**Pressure and the Fermi velocity of Ru (hcp): locating a target value**

Find the pressure for which the Fermi velocity of Ru (hcp) equals 6.76 ×10⁵ m/s, within 0.01 ×10⁵ m/s. The calculations use PBE and run in Quantum ESPRESSO 7.5. The runs can be done at 0, 2, 4, 6 and 8 GPa. No other settings are possible.

At 6 GPa, the first calculation gives 6.87 ×10⁵ m/s. The value exceeds the target. A second point is needed to see the trend. At 4 GPa we get 6.82 ×10⁵ m/s. Fit a straight line to the last two points. The target falls at about 1.6 GPa. So the next run is at 2 GPa. It gives 6.76 ×10⁵ m/s. This value is close enough to the target of 6.76 ×10⁵ m/s. The search stops here.